Among 12 films that contain silicon, the goal is a work function of 4.88 eV, within 0.05 eV. Candidates are calculated individually with PBEsol using Quantum ESPRESSO 7.5.

The mean nearest-neighbour distance values below come from earlier calculations, one for each candidate.

| candidate | crystal structure | film | mean nearest-neighbour distance (Å) |
|---|---|---|---|
| CoNiSi2Ge2(11-20) | R-3m | 7.7 Å | 2.3345 |
| ZrSi(100) | Pnma | 6.9 Å | 2.5461 |
| CoNi2Si6(001) | Immm | 17.0 Å | 2.2948 |
| PtSi(001) | Pnma | 5.9 Å | 2.4033 |
| ZrNiSi2(100) | Pmn2_1 | 9.6 Å | 2.4155 |
| TiNbSi2(010) | Immm | 4.5 Å | 2.5727 |
| ScSi(001) | Cmcm | 5.5 Å | 2.5751 |
| TiCoNiSi2(100) | I-4m2 | 3.6 Å | 2.1762 |
| NiPdSi2(100) | Pmn2_1 | 10.2 Å | 2.2977 |
| TaWSi4(010) | Cmmm | 8.0 Å | 2.5347 |
| Co2NiSi6(10-10) | P-3m1 | 13.1 Å | 2.2713 |
| Co2PtSi(001) | – | 9 Å, Si at the surface | 2.4338 |

For films that contain silicon, earlier results show that those with a larger mean nearest-neighbour distance mostly have a smaller work function. That helps decide which candidate to try next.

Starting with ZrNiSi2(100), the calculated work function is 4.11 eV. That falls short, so the next candidate is Co2NiSi6(10-10), with a smaller mean nearest-neighbour distance of 2.2713 Å. Its result is 4.94 eV. A linear estimate based on the last two results points to a mean nearest-neighbour distance of around 2.2817 Å. I took CoNi2Si6(001), whose mean nearest-neighbour distance of 2.2948 Å is closest, and got 4.85 eV. That is within tolerance, so this crystal is the answer to the search.